The question is which of 8 crystals that contain sodium has a band gap of 3.07 eV, within 0.06 eV. Candidates were calculated one after another with mBJ using VASP 6.6.1. The geometries were taken from an earlier relaxation with PBE. The following table gives the known mean atomic mass of every candidate.

\begin{tabular}{lr}
\hline
candidate & mean atomic mass (u) \\
\hline
NaLaPb2O6 (I-42m) & 67.23 \\
Na6CuAgO4 (R-3) & 31.11 \\
KNaNbSbO6 (F-43m) & 37.27 \\
NaAgCl2 (P4/mmm) & 50.44 \\
NaYbSe2 (R-3m) & 88.50 \\
KNaPt4Se3S3 (Cm) & 97.96 \\
NaBiO2 (C2/c) & 65.99 \\
NaAg2SbS4 (I-42m) & 61.09 \\
\hline
\end{tabular}

Earlier results for crystals that contain sodium show that those with a higher mean atomic mass mostly have a smaller band gap. This relation was used to guide the choice of candidates. For NaBiO2, the first candidate, the calculation gave 2.01 eV. Too low a result led to the choice of a crystal with a lower mean atomic mass, namely KNaNbSbO6 (37.27 u), which yielded 3.09 eV. At 3.09 eV, the result for KNaNbSbO6 meets the target, and the search was concluded after two runs.